To answer at which biaxial strain in the (001) plane the density of HfTiW2Mo2 (Imm2) reaches 12.64 g/cm³ within 0.02 g/cm³, runs with PBEsol in VASP are carried out. Within this work, runs are possible at -2, -1, 0, +1 and +2 % and at no other settings.

With +2 % as the first setting, the result is 12.43 g/cm³.

It is known that stretching a crystal usually lowers its density. With the present value too low, the next run therefore uses 0 %, which yields 12.64 g/cm³.

With this value inside the tolerance, the search is complete after two runs.